Among 10 gallium-doped crystals, the search looks for a substitution energy of 2.2 eV, within 0.1 eV. Each candidate is calculated in turn with PBEsol in VASP. The change in volume per atom of each candidate, known from earlier calculations:

| candidate | crystal structure | defect | change in volume (%) |
|---|---|---|---|
| ZnCd3Se2S2 | P3m1 | Ga-doped, cell of 32 atoms | 1.123 |
| Si2Ge | P3m1 | Ga-doped, cell of 24 atoms | 0.508 |
| Ni2MoSi3 | R3m | Ga-doped, cell of 24 atoms | 0.823 |
| ZrTi2Pb3O9 | P4mm | Ga-doped, cell of 30 atoms | 0.670 |
| Si3Sn3N8 | C2 | Ga-doped, cell of 28 atoms | 1.321 |
| TiAl | P4/mmm | Ga-doped, cell of 32 atoms | −0.291 |
| Cr2AlB2 | Cmmm | Ga-doped, +1% biaxial strain in the (100) plane, cell of 25 atoms | 0.024 |
| Ti3Co3Si2Ge | P-6 | Ga-doped, cell of 27 atoms | 0.717 |
| LiInTe2 | I-42d | Ga-doped, cell of 32 atoms | −1.220 |
| Sc3InN4 | Pmmm | Ga-doped, cell of 32 atoms | −1.593 |

Earlier results show a pattern for gallium-doped crystals. Those with a larger change in volume per atom mostly also have a higher substitution energy, which guides the next pick. For Ga-doped Ni2MoSi3, the first candidate, the result is 0.1 eV. To bring the value up, Ga-doped Si3Sn3N8 follows, whose change in volume per atom of 1.321 % is larger. Result: 2.2 eV. This crystal is the one looked for, found after two runs.